Calculations with PBEsol, performed in VASP, are used to find the biaxial strain in the (001) plane at which SiGeO4 (Cmmm) has a minimum direct gap of 2.697 eV, allowing a deviation of 0.040 eV. Calculations are available only at the settings -3, -1.5, 0, +1.5 and +3 %.

At 0 %, the first calculation yields 3.040 eV.

The value is above the target, and one result alone does not indicate the direction to go. A second run at -3 % gives 3.491 eV.

Moving the setting this way made the result worse, so the next run is placed on the other side, at +1.5 %, where it gives 2.854 eV.

A straight line fitted to the previous two runs crosses the target at about +2.6 %. The next calculation uses the closest available setting, +3 %, and yields 2.704 eV.

The result at +3 %, 2.704 eV, agrees with 2.697 eV within the tolerance, and the search stops after four runs.